Using PBEsol in VASP 6.6.1, I searched for the strain along [010] under uniaxial stress at which ZrNb2MoN4 (P2/m) has a density of 8.23 g/cm³, to within 0.01 g/cm³. The available runs cover -1.6, -0.8, 0, +0.8 and +1.6 % and nothing in between.

Starting at 0 %, I obtain 8.29 g/cm³.

With the value too high, I used what is known from physics: stretching a crystal usually lowers its density. That pointed me to +1.6 %, and the run gave 8.23 g/cm³.

With 8.23 g/cm³ at +1.6 %, the target is met after two runs.